VASP calculations with r2SCAN guide the search. The target is a film height of 2.99 Å for SnSe2 (single layer), within 0.01 Å. We vary the biaxial strain in its plane. We can run the calculation only at 0, +1.5, +3 and +6 %.

We begin with 0 %. This gives 3.15 Å. The first run used a setting at one end of the range and gave a value that is too high. Only settings on one side remain. The next run therefore uses +1.5 %, which gives 3.11 Å. We draw a straight line through the last two results. It hits the target near +6.0 %. We run at +6 %, the closest setting, and get 2.99 Å. The result is within the tolerance, so no further run is needed.